Pressure required for a given mean nearest-neighbour distance in AlB5N6 (R3)

At what pressure does the mean nearest-neighbour distance of AlB5N6 (R3) come to 1.6030 Å, within 0.0005 Å? Calculations with GFN1-xTB in tblite 0.8.0 answer this. Values exist only at 0, 2, 4 and 6 GPa, with no intermediate settings.

A first calculation at 6 GPa yields 1.5937 Å. It is known that pressure usually brings the atoms closer together. As the value obtained so far is too low, 2 GPa is chosen next and yields 1.5999 Å.

A linear estimate places the target at about 0.0 GPa. The run at the nearest setting, 0 GPa, yields 1.6031 Å. This is within the tolerance of the target, and the search ends.

The runs described above are listed below in the order performed.

```
pressure (GPa)  mean nearest-neighbour distance (Å)
6                                            1.5937
2                                            1.5999
0                                            1.6031
```